Using share of Si replaced by Bi to steer Si4GeSn3 (P2) toward a chosen lattice parameter a

Target: a lattice parameter a of 6.0175 Å for Si4GeSn3 (P2), with a tolerance of 0.0200 Å. The setting to vary is the share of Si replaced by Bi, and the calculations use PBE in CP2K 2026.2. Only the settings 0, 6.25, 12.5 and 25 % are available, so the search is limited to these values.

The first run, at 0 %, gives 5.9291 Å. The value from the first run, made at the extreme setting, is too low. With only one direction left, we take 12.5 % next. The result is 6.0867 Å.

Following a straight line through the two latest results, the target should lie near 7.0 %. The run at 6.25 %, the nearest setting, gives 6.0075 Å. This is within the tolerance, so the search ends here.